# Tuning the density of BN (zinc blende) by biaxial strain in the (001) plane

BN (zinc blende), density. Want 3.778 g/cm³, within 0.010 g/cm³. Will scan biaxial strain in the (001) plane. PBE+D3(BJ) calculations in VASP 6.6.1. Settings are limited to -4.5, -3, -1.5 and 0 %. Other values cannot be run.

Started at -1.5 %. Result: 3.595 g/cm³. Value too low at this point. Stretching a crystal usually lowers its density, so we try -4.5 % next. The run gives 3.776 g/cm³. -4.5 % works. Value 3.776 g/cm³, on target. Two runs in all.